Which of the crystals of space group P4mm reaches the wanted formation energy

This section follows a search through 10 crystals of space group P4mm for a formation energy of -1.26 eV/atom, with a tolerance of 0.10 eV/atom, where each candidate was calculated in turn with MACE-MPA-0+D3(BJ) in MACE 0.3.16. Earlier calculations give the volume per atom of every candidate, and these values are collected in the following table.

```
candidate       volume per atom (Å³)
TiSnPb2O6                     13.400
SrTiO3                        12.051
NaZr2BiO6                     14.752
Ag2ICl                        24.917
MgSnO2                        17.131
MgPbO2                        16.991
Ba2Sr2ZrHf3O12                14.434
CdSn3O4                       17.729
Cu2ICl                        21.368
Au2ICl                        25.158
```

The choice of candidates was guided by a trend seen earlier for crystals of space group P4mm: where the volume per atom is larger, the formation energy is mostly higher as well. For MgSnO2, the first candidate, the calculated formation energy is -1.93 eV/atom. Since the result lies below the target, the next candidate has a larger volume per atom. It is Cu2ICl, at 21.368 Å³, and it gives -0.36 eV/atom. A linear estimate from the two latest results places the target near a volume per atom of 18.939 Å³, so CdSn3O4, whose volume per atom of 17.729 Å³ is the closest among those remaining, is next. It gives -1.32 eV/atom. That matches -1.26 eV/atom within the tolerance, so this crystal is the one being looked for.